Searching crystals of space group P-3m1 that contain carbon for a target elastic constant C13

We have 11 crystals of space group P-3m1 that contain carbon and want the one whose elastic constant C13 is 105 GPa, within 4 GPa. Each candidate gets its own PET-OMat-S calculation in UPET 0.3.1, one after another.

To start with, this is the formation energy of each candidate from earlier calculations:

```
candidate,formation energy (eV/atom)
ZrTa5C6,-0.70
HfTi2C2N,-1.21
Hf3Ti3Al6C10,-0.56
TaNb2C3,-0.56
Ta2VC3,-0.56
MgSb2C2,0.62
Hf3Fe6Sn2C,0.16
TaNbC,-0.57
TiTa5C6,-0.70
Ti3Fe6Sn2C,0.03
HfTa5C6,-0.72
```

We lean on earlier results for crystals of space group P-3m1 that contain carbon here, which show that those with a higher formation energy mostly have a lower elastic constant C13. The first candidate is TaNbC, with an elastic constant C13 of 133 GPa. We're above the target, so we pick TaNb2C3, whose formation energy of −0.56 eV/atom is higher. That gives 207 GPa. The result for TaNb2C3 moved away from the target, against the rule of thumb, so the formation energy isn't the whole story. Still, the search goes on. We're above the target, so we pick Hf3Fe6Sn2C, whose formation energy of 0.16 eV/atom is higher. That gives 93 GPa. The linear estimate from the last two results is a formation energy of about 0.08 eV/atom. Of those left, Ti3Fe6Sn2C is nearest, with 0.03 eV/atom, and it comes out at 108 GPa. That settles it: this crystal is the one we were looking for.